Which strain along [010] under uniaxial stress brings the uniaxial stress of Si7C (Amm2) to −1.8 GPa, within 0.2 GPa, was established by successive PBEsol calculations with VASP. Only the settings -1, -0.5, +0.5 and +1 % can be examined, as the runs are restricted to these values.

Starting at +1 %, the calculation gives 1.7 GPa. Because more stretching needs more tensile stress, a result that is too high points to the side of the range where +0.5 % lies, and the run at that setting gave 0.9 GPa. The straight line connecting the two latest results crosses the target at about −1.19 %, and the nearest available choice, −1 %, gives −1.8 GPa. That result falls within the tolerance, which brought the search to an end.